Out of 14 crystals that contain potassium, which has an elastic constant C13 of 100.28 GPa, within 4.00 GPa? I computed candidates one after another with SevenNet-l3i5 in SevenNet.

Here are the candidates with their formation energy, taken from earlier calculations:

| candidate | formation energy (eV/atom) |
|---|---|
| KAgMo2C2 (P-6m2) | 0.462 |
| KTlCl2 (P-3m1) | -1.517 |
| KLaTa2O6 (P4/mmm) | -2.783 |
| K2LiOs2O6 (R-3) | -1.262 |
| K5AgSe3 (P-62m) | -0.903 |
| K3Ta2NbO9 (P-3m1) | -2.591 |
| KCuF2 (P4/mmm) | -1.691 |
| Rb3K3Au2O2 (P-4m2) | -0.741 |
| KGdSeO (R3m) | -2.138 |
| K2Pb2CS (P3m1) | 0.146 |
| KLiTa2O6 (R3) | -2.640 |
| CsKHCl (P4mm) | -1.049 |
| RbKMg2F6 (P4/mmm) | -3.310 |
| CsKSn2Cl6 (P4/mmm) | -1.447 |

Earlier results for crystals that contain potassium show that a higher formation energy mostly goes with a lower elastic constant C13, which guides the choice here.

I started with K2LiOs2O6. Its elastic constant C13 comes out as 36.31 GPa. Fell short. Next, KLaTa2O6, whose formation energy is lower at -2.783 eV/atom, gives 97.58 GPa. This crystal fits, so the search stops.